### Worked example: which of the crystals of four elements has the wanted volume per atom

Exercise: search 9 crystals of four elements for a volume per atom of 11.635 Å³. The tolerance is 0.500 Å³. We calculate one candidate at a time with PBEsol in the unnamed code.

The mean atomic mass of each candidate is already known. It is listed below.

```
candidate,structure,mean atomic mass (u)
Ti3VAl2N2,P3m1,34.57
NdAl2BO6,R32,30.50
Hf2TiRuO8,C222,52.83
InAu4Sn2Sb,I4/mmm,157.73
ZrTiMo2N4,P3m1,48.38
LiAlNi4Se8,F-43m,64.32
Al3Ga2InN6,Cm,34.94
Ge4Te2SeS,P2/m,82.09
CsAgMoS4,F-43m,66.42
```

We can use a trend found in earlier results for crystals of four elements. In these crystals, the volume per atom is mostly larger where the mean atomic mass is higher. That guides our choice. First we take InAu4Sn2Sb. Its volume per atom is 22.461 Å³. Too high. Next comes Ge4Te2SeS, with a lower mean atomic mass of 82.09 u. It yields 22.882 Å³. The result for Ge4Te2SeS moved away from the target. This goes against the rule of thumb. Clearly the mean atomic mass is not all that counts. We continue the search. We are above the target. We therefore move to a lower mean atomic mass. The candidate Al3Ga2InN6 has 34.94 u and gives 11.532 Å³. This lies within the tolerance. The search therefore stops at this crystal.